The question here is at which strain along [111] under uniaxial stress the mean nearest-neighbour distance of SrTiO3 (cubic perovskite) reaches 2.1387 Å, within 0.0010 Å. We answer it with calculations using PBE in VASP. Results can be looked up for the settings -3, -1.5, 0, +1.5 and +3 %, but not for any intermediate setting.

We start at 0 %, which gives 2.1339 Å. Given that the value is too low and that stretching a crystal usually moves its atoms apart, the appropriate next setting is +3 %. It yields 2.1390 Å. This meets the target within the tolerance. In total the search took two runs.